### Finding the biaxial strain in the (0001) plane that gives CaMg2N2 (P-3m1) a chosen minimum direct gap

For CaMg2N2 (P-3m1), the minimum direct gap should reach 3.44 eV, give or take 0.01 eV. The setting varied is the biaxial strain in the (0001) plane, and each run uses HSE06 in VASP. The structures used here come from an earlier relaxation with PBEsol. Runs are available only at the following settings: -2.4, -1.6, -0.8 and 0 %.

Starting at 0 %, the calculation gives 3.28 eV.

A first run at the edge of the range gave too low a value. There is nothing further out to try, so the search moves inward to −0.8 %, which yields 3.36 eV.

From a straight line through the two latest results, the target should be reached at roughly −1.60 %. At −1.6 %, the nearest setting available, the result is 3.42 eV.

Going the same way a bit further, the run at −2.4 % gives 3.44 eV.

With 3.44 eV at −2.4 %, the target of 3.44 eV is met, after four runs in total.

All runs from this section are collected below, in the order in which they were made.

<table>
<tr><th>strain (%)</th><th>minimum direct gap (eV)</th></tr>
<tr><td>0</td><td>3.28</td></tr>
<tr><td>−0.8</td><td>3.36</td></tr>
<tr><td>−1.6</td><td>3.42</td></tr>
<tr><td>−2.4</td><td>3.44</td></tr>
</table>